## Finding a target effective electron mass among crystals that contain chlorine

The task: find, among 14 crystals that contain chlorine, a crystal whose effective electron mass is 0.90 mₑ, within 0.03 mₑ. Each candidate gets its own optB88-vdW calculation in SIESTA. We already know the minimum direct gap of each candidate from previous calculations. The values are as follows.

```
candidate                  minimum direct gap (eV)
BaCl2 (fluorite)                             5.732
LiCl (rock salt)                             6.433
Ag3AuCl4 (P-43m)                             0.855
Rb5Br2Cl3 (Immm)                             4.466
Bi2Te2ICl (P3m1)                             1.014
SnICl (Pnma)                                 2.387
Na4Br3Cl (Pm-3m)                             4.512
Sb2Te2ICl (P3m1)                             0.639
PbCl2 (fluorite)                             3.721
CsGeI2Cl (Pmm2)                              0.788
KCdCl3 (cubic perovskite)                    2.281
CaCl2 (fluorite)                             5.097
ZrGeCl6 (P-31m)                              2.546
KPbCl3 (cubic perovskite)                    2.162
```

The choice follows a trend seen in earlier results for crystals that contain chlorine. Those with a larger minimum direct gap mostly have a larger effective electron mass.

We begin the search with Sb2Te2ICl and obtain 0.21 mₑ.

The value is too low. Next comes PbCl2, whose minimum direct gap of 3.721 eV is larger, and it gives 0.49 mₑ.

That is too low, so we turn to a crystal with a larger minimum direct gap: CaCl2, with 5.097 eV. It gives 0.89 mₑ.

The search ends at CaCl2: it gives 0.89 mₑ, close enough to 0.90 mₑ.